### Screening films with (001) faces for a desired ionisation energy

The aim is to identify which of 15 films with (001) faces has an ionisation energy of 5.3 eV, to within 0.2 eV. The ionisation energy is calculated with HSE06@PBE in GPAW, one candidate at a time. The calculations were performed on crystal structures that had first been relaxed with r2SCAN.

Previous calculations have established the band gap of each candidate. The table below presents these values.

| candidate | crystal structure | film | band gap (eV) |
|---|---|---|---|
| BaTeO3(001) | P2_1/m | 13.5 Å | 3.9 |
| KNaTe(001) | Pnma | 18.5 Å | 2.6 |
| NaMgF3(001) | Pnma | 10.7 Å | 8.2 |
| ZrGeO4(001) | I4_1/a | 10.5 Å | 5.8 |
| MgS(001) | rock salt | 12.9 Å | 3.8 |
| Ag2CO3(001) | P2_1/m | 14.8 Å | 2.1 |
| CaSe(001) | rock salt | 14.7 Å | 3.3 |
| AgReO4(001) | I4_1/a | 8.5 Å | 3.7 |
| CsI3(001) | Pnma | 10.5 Å | 2.8 |
| MgSe(001) | rock salt | 13.6 Å | 2.7 |
| BaO2(001) | I4/mmm | 13.5 Å | 4.1 |
| CaMoO4(001) | I4_1/a | 5.7 Å | 5.5 |
| CsK2I3(001) | – | 12 Å, K at the surface | 4.4 |
| PbTe(001) | rock salt | 16.1 Å | 1.2 |
| CsBaI3(001) | Pnma | 10.1 Å | 4.7 |

As earlier results for films with (001) faces show, those with a larger band gap mostly have a higher ionisation energy as well, and this relationship informs the order in which candidates are examined.

The calculation for NaMgF3(001), taken first, gives 9.8 eV. The result is above the target, which points to a crystal with a smaller band gap. For CaSe(001), with a band gap of 3.3 eV, the value obtained is 5.4 eV. The result matches the target of 5.3 eV within the tolerance, so this crystal is identified as the one sought.